For CuPtAsS2 (Cmc2_1), we searched for the strain along [010] under uniaxial stress at which the uniaxial stress equals 3.0 GPa to within 0.3 GPa, using PBEsol as implemented in the unnamed plane-wave code. Runs could be performed only at -2.4, -1.2, +1.2 and +2.4 %.

The search begins at +1.2 %, with a result of 1.5 GPa.
Our value is too low. We know that more stretching needs more tensile stress, so the next setting to try is +2.4 %, and it yields 2.9 GPa.
This is within the tolerance, so the search is complete.